Finding the share of S replaced by Te at which Mg2SeS (R-3m) reaches a target lattice parameter a

Which share of S replaced by Te gives Mg2SeS (R-3m) a lattice parameter a of 4.0191 Å, within 0.0100 Å? Runs with PBEsol in the unnamed code are carried out until this is settled. Only the settings 0, 25, 50, 75 and 100 % can be used in the calculations.

A first calculation is made at 50 %. The result is 3.8992 Å. This is too low. Since a single run does not show in which direction to proceed, a second run is made at 25 %. It gives 3.8314 Å.

According to a straight line through the last two points, the target lies at roughly 94 %. At 100 %, the nearest available setting, the value is 4.0179 Å. This agrees with the target of 4.0191 Å within the tolerance, which concludes the search after three runs.

For reference, the following table summarises every run in the sequence in which it was performed.

```
share replaced (%)	a (Å)
50	3.8992
25	3.8314
100	4.0179
```